### Selecting among crystals of space group P312 by transverse speed of sound

Using PET-OMat-S in UPET 0.3.1, the transverse speed of sound was computed candidate by candidate to find, among 12 crystals of space group P312, one at 2.645 km/s within 0.100 km/s. The previously known mean atomic mass of the candidates is tabulated below.

| candidate | mean atomic mass (u) |
|---|---|
| LaHfTaO6 | 66.0 |
| CaSnPbCl6 | 64.3 |
| NbAl10W | 45.5 |
| LaZrTaO6 | 56.3 |
| TiAl10W | 41.8 |
| CdMoSnO6 | 47.0 |
| TiMoN2 | 43.0 |
| Al10WMo | 45.8 |
| VMoN2 | 43.7 |
| Li2FeP2Te6 | 81.6 |
| ZrMoN2 | 53.8 |
| CdSnPbCl6 | 72.3 |

Among crystals of space group P312, a higher mean atomic mass had mostly gone with a lower transverse speed of sound in earlier results, and this was used to select the next candidate.

We began with LaZrTaO6, which gave 2.901 km/s. As the result was too high, LaHfTaO6 followed, with a higher mean atomic mass of 66.0 u. It gave 2.715 km/s. This value fell within the tolerance, so the crystal was accepted and the search was concluded.